For SnSeS (P3m1), the biaxial strain in the (0001) plane is varied until the band gap equals 0.34 eV within 0.01 eV. Each run is a PBE+D3(BJ) calculation in GPAW. The set of permitted settings is -1.6, -0.8, 0, +0.8 and +1.6 %. Runs outside this set are not possible.

The first run, at 0 %, gives 0.40 eV. This is above the target. One run does not show which direction to go, so a second run is made at −1.6 %. It gives 0.29 eV. Drawing a straight line through the last two points puts the target near −0.87 %. The run at −0.8 %, the closest available setting, gives 0.35 eV. The result meets the target of 0.34 eV within tolerance. The search ends after three runs.